### Finding the share of Y replaced by Lu that gives Y2O3 (R-3c) a set mean nearest-neighbour distance

At which share of Y replaced by Lu would the mean nearest-neighbour distance of Y2O3 (R-3c) come to 2.176 Å, within 0.004 Å? We answered this with MACE-MPA-0+D3(BJ) runs in MACE. The search was limited to the settings for which runs were possible, namely 0, 25, 50, 75 and 100 %.

The first run, at 0 %, gave 2.239 Å. With the first run at one end of the range and its value too high, the remaining settings all lay on one side. We ran 50 % next and obtained 2.187 Å. The direction was right but the step too small, so we tried 75 %. This gave 2.178 Å. This met the target of 2.176 Å within the tolerance after three runs in total.